Lattice parameter c of Al4In3As4P3 (R3m) as a function of pressure

For Al4In3As4P3 (R3m), the lattice parameter c is to be brought to 69.48 Å within 0.06 Å by choosing the pressure. Runs use PBE+D3(BJ) in SIESTA. No setting other than 0, 1.5, 3 and 4.5 GPa can be run.

At 0 GPa, the first calculation gives 70.35 Å. So far the result is too high. It is known that pressure usually shortens the lattice parameters. The search therefore moves to 1.5 GPa, which gives 69.89 Å.

A straight line through the last two runs reaches the target at about 2.8 GPa. The nearest available setting, 3 GPa, gives 69.46 Å. That meets the target of 69.48 Å within the tolerance, so no further runs are needed.